## The mean nearest-neighbour distance of Li2ScTa (Pmm2) as a function of the strain along [100] under uniaxial stress

Using PET-MAD-S 1.6 in UPET, we seek the strain along [100] under uniaxial stress for which the mean nearest-neighbour distance of Li2ScTa (Pmm2) comes to 2.7889 Å, allowing a tolerance of 0.0020 Å. Runs were possible at -0.75, 0, +0.75 and +1.5 % and at no other settings, which limits the question to these points.

We begin at 0 %, which yields 2.7664 Å. The value so far was too low. Because stretching a crystal usually moves its atoms apart, the next run used +0.75 %, which gave 2.7766 Å. Drawing a straight line through the last two results places the target near +1.65 %. The run at +1.5 %, the nearest possible setting, gives 2.7877 Å. This lies within the tolerance, so the search ends here.

For reference, the runs discussed so far are gathered below in the sequence in which they were performed.

```
strain (%)  mean nearest-neighbour distance (Å)
0                                        2.7664
0.75                                     2.7766
1.5                                      2.7877
```